Among 12 crystals that contain cadmium, a crystal is sought with a band gap of 4.011 eV, within a tolerance of 0.100 eV. The band gap of each candidate is calculated in turn with LAK, using VASP 6.6.1.

For each candidate, the mean atomic mass is already available and is listed below.

```
candidate          structure  mean atomic mass (u)
Cd2AsCl                 P3m1                  83.8
ZrCdN2                  R-3m                  57.9
CdSiAs2                I-42d                  72.6
CdMoSnO6                P312                  47.0
Ga2CdSe4                 I-4                  81.1
MgCdS2                P4/mmm                  50.2
ZrCd                  P4/nmm                 101.8
CdTe               rock salt                 120.0
Sr2CdSi2O7           P-42_1m                  38.0
ZnCdTe2                  R3m                 108.2
NaCdCl3     cubic perovskite                  48.4
MgCdS2                 P-4m2                  50.2
```

In earlier results for crystals that contain cadmium, the mean atomic mass and the band gap mostly move in opposite directions, those with a higher mean atomic mass having a smaller band gap. This serves as a guide to the choice.

The first calculation, for MgCdS2 (P-4m2), gives a band gap of 2.883 eV. This result is too low, so a crystal with a lower mean atomic mass is taken next: Sr2CdSi2O7, with a mean atomic mass of 38.0 u. It gives 3.952 eV. This identifies the crystal sought, and the search concludes after two runs.